The task: find the pressure at which Ca2ZnCl2O2 (I4/mmm) has a lattice parameter a of 3.9222 Å, to within 0.0070 Å. Each run is an r2SCAN calculation in VASP. The choice is limited to 0, 5, 10 and 15 GPa, the only settings at which runs can be made.

We start at 0 GPa and get 3.9657 Å. The current value is too high. Since pressure usually shortens the lattice parameters, we choose 10 GPa, and the result is 3.8733 Å. A linear estimate from the last two runs points to about 4.7 GPa, so we run at 5 GPa, the closest setting, and get 3.9173 Å. This is within the tolerance, so the search stops here.